**Tuning of LaPd3 (Cu3Au type) toward a target maximum zone-centre phonon frequency without LO shift by means of the biaxial strain in the (001) plane**

Calculations with PBEsol, performed in Quantum ESPRESSO 7.5, are used to find the biaxial strain in the (001) plane that brings the maximum zone-centre phonon frequency without LO shift of LaPd3 (Cu3Au type) to 166.8 cm⁻¹ within 1.0 cm⁻¹. The set of settings for which runs are possible is limited to -3.6, -2.4, -1.2 and 0 %.

The search is started at 0 %, which yields 161.6 cm⁻¹. A value that was too low was obtained at the extreme setting used first, so that only one side of the range was left to be searched. The calculation with -1.2 % gave 167.3 cm⁻¹. Since the deviation from 166.8 cm⁻¹ is within the tolerance, this setting was accepted and the search was terminated after two runs. Interpolating between the results, a value of exactly 166.8 cm⁻¹ corresponds to a setting of approximately -1.09 %.